A strain normal to the plane of −3.204 %, within 0.300 %, is targeted for NbV (Cmmm) by varying the biaxial strain in the (010) plane. All runs were made in Quantum ESPRESSO with PBEsol. Runs can only be performed at the following settings: -2.4, -1.2, +1.2 and +2.4 %.

At −2.4 %, a value of 2.881 % is obtained. The value so far is too high. Since a crystal that is stretched in a plane usually gets thinner across it, the next run uses +1.2 %, which gives −1.457 %. A straight line through the last two runs reaches the target at about +2.6 %. The nearest available setting is +2.4 %, which gives −3.023 %. The result is close enough to the target of −3.204 %, and three runs were needed in total.